### Finding the strain along [100] under uniaxial stress that gives AlInCu2O4 (C2/m) a chosen band gap

We searched for the strain along [100] under uniaxial stress that gave AlInCu2O4 (C2/m) a band gap of 0.996 eV, within 0.004 eV. The calculations used PBEsol in Quantum ESPRESSO. We could run the calculations at -1, -0.5, 0, +0.5 and +1 % and at no other settings.

At 0 %, the first run gave 0.951 eV.

The value lay below the target. One run could not tell us which way to move. At +1 %, we got 0.907 eV.

From the last two runs, a straight line gave about -1.02 %. We took -1 %, the closest available. It gave 1.004 eV.

One result at -1 % was on one side and one at 0 % on the other. We ran at -0.5 %, between them, and got 0.984 eV.

We stopped here. The neighbours -1 % and -0.5 % gave results on either side of the target of 0.996 eV, but both fell outside the tolerance. The closer was -1 %, at 1.004 eV. Interpolating linearly between them gave roughly -0.80 %.